I tried to determine the strain along [110] under uniaxial stress at which Mg2ZnCdO4 (P4mm) reaches a volume per atom of 10.65 Å³, allowing a deviation of 0.01 Å³. All runs were done with PBEsol in VASP 6.6.1. Only -0.8, 0, +0.8 and +1.6 % could be used as settings in my runs.

For a starting point I chose 0 %. This gave 10.60 Å³. Because stretching a crystal usually gives it more volume, and my value was too low, I tried +0.8 % next and obtained 10.62 Å³.

A linear estimate from the last two runs put the target at about +2.00 %. I could not use that value exactly, so I ran +1.6 % instead and obtained 10.65 Å³. Since this lies within the tolerance, I took it as the final result and stopped.

Here are all the runs described above, in the order in which I carried them out.

| strain (%) | volume per atom (Å³) |
|---|---|
| 0 | 10.60 |
| 0.8 | 10.62 |
| 1.6 | 10.65 |